# Search over pressure for a chosen band gap of Si3N4 (Fd-3m)

At which pressure does the band gap of Si3N4 (Fd-3m) reach 4.412 eV, within 0.010 eV? I answer this with LAK calculations in VASP. Before these calculations, I relaxed the crystal structures with PBE. Only the following settings can be used for a run: 0, 4, 8 and 16 GPa.

My first run is at 16 GPa and gives 4.525 eV.

Because the first run, at the end of the range, gave a value that was too high, I could only move in one direction. I chose 8 GPa and obtained 4.418 eV.

This result is close enough to the target of 4.412 eV, and I end the search after two runs.